The aim is to identify, among 10 crystals of space group P2, a crystal with a band gap of 1.1 eV within 0.2 eV, calculating the band gap of one candidate after another with GLLB-SC in GPAW 26.7.0. Atomic positions and cells were taken from a prior relaxation with r2SCAN.

Already known for all of them, the mean atomic mass is shown in the following table.

```
candidate   mean atomic mass (u)
Zr2HfTiO8                  44.73
Hf2TiGeO8                  50.46
HfTi2GeO8                  39.57
Y2TaNbO8                   48.30
ZrSnTeS3                   72.29
Zn6TeSe3S2                 68.41
ZrHfGe2O8                  45.25
SiGe3O8                    31.16
Pb6TeSe3S2                139.32
HfSn3O8                    55.22
```

Earlier results for crystals of space group P2 show that those with a higher mean atomic mass mostly have a smaller band gap, and this guides the choice of candidates.

1. Starting with Hf2TiGeO8, the calculation gives 5.4 eV.
2. To bring the result down, a crystal with a higher mean atomic mass is needed, and Pb6TeSe3S2, with a mean atomic mass of 139.32 u, gives 1.1 eV.

The result lies within the allowed deviation from the target, and this crystal ends the search.